Which of 14 films with (11-20) faces that contain phosphorus has an ionisation energy of 5.22 eV, within 0.02 eV? To answer this, the ionisation energy is computed with PBE, using the unnamed code, for one candidate at a time. For each candidate, the band gap has already been calculated. These values are given in the table that follows.

| candidate | crystal structure | film | band gap (eV) |
|---|---|---|---|
| In2SbP(11-20) | P3m1 | 8.9 Å | 0.98 |
| Ga2SbP(11-20) | R3m | 8.3 Å | 0.93 |
| Ga5AsP4(11-20) | R3m | 5.9 Å | 0.48 |
| In3AsP2(11-20) | P3m1 | 6.4 Å | 0.68 |
| Ga5As2P3(11-20) | R3m | 4.0 Å | 1.78 |
| AlBPN(11-20) | P3m1 | 7.9 Å | 1.71 |
| BaCaGa4P4(11-20) | P-3m1 | 3.9 Å | 0.72 |
| GaInSbP(11-20) | R3m | 4.3 Å | 1.54 |
| AlGa2As2P(11-20) | P3m1 | 10.0 Å | 0.90 |
| GaP(11-20) | wurtzite | 9.7 Å | 1.59 |
| AlInP2(11-20) | R3m | 12.1 Å | 1.34 |
| Ga3InP4(11-20) | P3m1 | 7.9 Å | 1.73 |
| Ga2InAs2P(11-20) | P3m1 | 8.2 Å | 1.14 |
| InB3Sb2P2(11-20) | R3m | 7.4 Å | 0.61 |

Among films with (11-20) faces that contain phosphorus, a larger band gap has mostly gone with a higher ionisation energy in earlier results, and the search makes use of this.

The search begins with BaCaGa4P4(11-20), and the calculation gives 3.34 eV.

The value falls short of the target. The next choice is Ga5As2P3(11-20), which has a larger band gap of 1.78 eV, and the calculation gives 5.44 eV.

The last two results, joined by a straight line, indicate a band gap of about 1.67 eV. The next candidate is therefore AlBPN(11-20), whose band gap of 1.71 eV is closest, and the calculation gives 5.21 eV.

This crystal meets the target of 5.22 eV within the tolerance, and the search ends after three runs.